This part of the data set looks for a crystal among 11 crystals that contain molybdenum whose density is 7.240 g/cm³, to within 0.200 g/cm³. Candidates are calculated one after the other with PBE in CP2K 2026.2.

Before any calculation of the target property, the mean atomic mass of every candidate was already available, as listed below.

```
candidate          mean atomic mass (u)
ZrMoCN (P4/mmm)                    53.3
TaNbMo2 (Heusler)                 116.4
IrMoO6 (P4/mmm)                    48.0
MoN (P6_3/mmc)                     55.0
Al10CoMo (R-3)                     35.4
MoSiAs (P4/nmm)                    66.3
Ti2MoCN2 (Imm2)                    38.6
AgMo2BiO8 (I-4)                    53.1
TaW2Mo2 (Cm)                      148.1
TiTaMo2 (Pmmm)                    105.2
Sr3Mo2O7 (I4/mmm)                  47.2
```

Earlier results for crystals that contain molybdenum show that those with a higher mean atomic mass mostly have a higher density, and this guided the choice of candidates.

1. For IrMoO6, the first crystal tried, the result is 5.841 g/cm³.
2. To bring the value up, the search turns to MoSiAs, which has a higher mean atomic mass of 66.3 u. Its result is 7.026 g/cm³.
3. Being below the target, this calls for a higher mean atomic mass. The next candidate is therefore TiTaMo2, whose mean atomic mass of 105.2 u leads to 10.605 g/cm³.

The search ended after three runs without a match. Taken together, the results so far and the rule that guided the search point to a crystal with a mean atomic mass between 66.3 u and 105.2 u, but none of the untried candidates falls in that range. The closest result was that of MoSiAs, at 7.026 g/cm³.